Among 8 single layers, one with a minimum direct gap of 1.322 eV, within 0.040 eV, was sought. Each candidate was calculated in turn with RPBE+D3 in GPAW. Values of the mean nearest-neighbour distance were available from earlier calculations for all candidates. They are collected in the table below.

| candidate | mean nearest-neighbour distance (Å) |
|---|---|
| SbAsTe2Se | 2.90 |
| SnSe2 | 2.75 |
| AlBN2 | 1.55 |
| AlBP2 | 1.98 |
| InSbTe2Se | 2.95 |
| InTe | 2.84 |
| Bi2Te2Se | 3.04 |
| AlBAs2 | 2.08 |

For single layers, earlier results indicated that the minimum direct gap is mostly smaller where the mean nearest-neighbour distance is larger. This was used to pick candidates.

First, InTe was calculated, giving 1.562 eV. Since the value was too high, Bi2Te2Se was calculated next, as its mean nearest-neighbour distance of 3.04 Å was larger. The result was 1.330 eV. The search ended here, since this crystal was the one being looked for.